# Target shear modulus among crystals that contain zinc

One candidate at a time, SevenNet-l3i5 calculations in SevenNet give the shear modulus of 9 crystals that contain zinc, until one reaches 57.5 GPa within 2.0 GPa. The formation energy of each candidate is known from earlier calculations:

\begin{tabular}{lr}
\hline
candidate & formation energy (eV/atom) \\
\hline
ScZn4InO7 (P6\_3/mmc) & -1.827 \\
Mg5ZnSi2O10 (C2/m) & -2.577 \\
Mg2ZnHgO4 (P4mm) & -1.601 \\
ZnBe2CdTeSe3 (Pmm2) & -0.613 \\
MgSc3ZnAlO8 (R3m) & -2.985 \\
Zn2CdHg3Te6 (P3m1) & -0.300 \\
ZnCdSnO4 (Pmma) & -1.415 \\
MgZn7Te8 (Pm) & -0.522 \\
ZnSnO3 (C2/m) & -1.506 \\
\hline
\end{tabular}

For crystals that contain zinc, earlier results show that a higher formation energy mostly goes with a lower shear modulus, and the choice of candidates follows this.

The first candidate is MgZn7Te8, with a shear modulus of 17.6 GPa. To raise the result, ScZn4InO7 is chosen for its lower formation energy of -1.827 eV/atom. It gives 46.9 GPa. A linear estimate from the last two results gives a formation energy of about -2.299 eV/atom. The closest remaining candidate, Mg5ZnSi2O10 at -2.577 eV/atom, yields 67.7 GPa. After three runs, the search ends without a match. The results so far and the rule guiding the search place the wanted formation energy between -2.577 eV/atom and -1.827 eV/atom, and no untried candidate falls in that range. The closest result was that of Mg5ZnSi2O10, at 67.7 GPa.